### Target mean nearest-neighbour distance of HfSnSO2 (P4/mmm): determination of the pressure

Target: a mean nearest-neighbour distance of 2.295 Å for HfSnSO2 (P4/mmm), within 0.002 Å, set by pressure. Runs use PET-OMat-S in UPET 0.3.1. Settings other than 0, 2, 4 and 6 GPa are not available.

Starting at 0 GPa gives 2.329 Å. With the value too high and given that pressure usually brings the atoms closer together, the next run uses 2 GPa. It gives 2.317 Å.

The last two runs, joined by a straight line, reach the target at about 5.7 GPa. The run at 6 GPa, the nearest setting, yields 2.295 Å. This meets the target within the tolerance, and no further runs are needed.